I wanted to find the biaxial strain in the (11-20) plane at which HgSiN2 (P3m1) has a volume per atom of 12.384 Å³, give or take 0.030 Å³, and used MACE-MPA-0 in MACE 0.3.16 to get there. Keep in mind that I can only compute at -2.4, -1.2, 0, +1.2 and +2.4 %.

First I tried +2.4 %. That gives 12.848 Å³.

The current value is too high. I went to 0 % because stretching a crystal usually gives it more volume, and that run returned 12.520 Å³.

A linear estimate from the last two runs gives roughly -1.0 %, so the next run was at -1.2 %, the closest I can do, with 12.380 Å³.

Since this is within the tolerance, I ended the search here.